Finding the strain along [0001] under uniaxial stress that gives SiC (P3m1) a chosen mean nearest-neighbour distance

We want to know at which strain along [0001] under uniaxial stress the mean nearest-neighbour distance of SiC (P3m1) reaches 1.881 Å, within 0.001 Å. We answer this with SevenNet-0 calculations in SevenNet 0.13.0. Runs are available at -2, -1, 0, +1 and +2 % and at no other settings.

A first calculation at 0 % returns 1.895 Å. The value obtained so far is too high. Since stretching a crystal usually moves its atoms apart, the next run uses -1 %, which gives 1.890 Å. A straight line through the last two runs reaches the target at about -2.8 %. The nearest available setting is -2 %, which gives 1.881 Å. With this result inside the tolerance, we stop after three runs.